Using GPAW with revPBE, minimum direct gap is calculated candidate by candidate to find which of 8 crystals of space group Cm reaches 3.8 eV within 0.1 eV. Prior to these calculations, the geometries were relaxed using PBE. For every candidate, mean atomic mass is known in advance:

| candidate | mean atomic mass (u) |
|---|---|
| Al5InP6 | 36.3 |
| ZrHfPb2O6 | 78.0 |
| Ga4AsP3 | 55.8 |
| Sc3AlO6 | 25.8 |
| Al5GaP6 | 32.5 |
| Ca4LiGaAs4 | 53.7 |
| YAlIn2N4 | 50.2 |
| Ge2Sn2Te3S | 99.7 |

The choice of candidates relies on a trend from earlier results for crystals of space group Cm: a higher mean atomic mass mostly goes with a smaller minimum direct gap.

1. The calculation for Al5GaP6 comes first and returns 2.1 eV.
2. Since the value is too low, Sc3AlO6 is tried next, having a lower mean atomic mass of 25.8 u. It yields 3.8 eV.

With this, the crystal sought is found after two runs.